# Looking through crystals of space group Pm-3m that contain carbon for the right density

My goal was to find, among 13 crystals of space group Pm-3m that contain carbon, one whose density comes to 7.6 g/cm³ within 0.3 g/cm³. I ran PET-MAD-S 1.6 calculations in UPET for one candidate at a time. Here are the candidates with their mean atomic mass, which I had beforehand:

| candidate | mean atomic mass (u) |
|---|---|
| Nb3WC4 | 63.83 |
| Lu3AlC | 112.78 |
| TaMo3C4 | 64.61 |
| Ti3AlC | 36.52 |
| La3YC | 103.53 |
| MgNi3C | 42.48 |
| Zr4C3N | 51.87 |
| Y3TlC | 96.62 |
| Ta3WC4 | 96.84 |
| Ti4C3N | 30.19 |
| Hf4C3N | 95.50 |
| TaV3C4 | 47.73 |
| Ti3WC4 | 46.94 |

Earlier results for crystals of space group Pm-3m that contain carbon show that those with a higher mean atomic mass mostly have a higher density, so I used that to guide my choice.

For TaMo3C4, my first calculation, I got 10.1 g/cm³. Too high. Next I took MgNi3C, whose mean atomic mass is lower (42.48 u), and got 6.5 g/cm³. A linear estimate from the two latest results gives a mean atomic mass near 49.24 u. I picked TaV3C4, whose mean atomic mass of 47.73 u is closest, and found 8.2 g/cm³. Following a straight line through the last two results, the target lies at a mean atomic mass of about 45.88 u. The nearest crystal left is Ti3WC4 (46.94 u), and its result was 7.6 g/cm³. So this is the crystal I was looking for, and I stopped after four runs.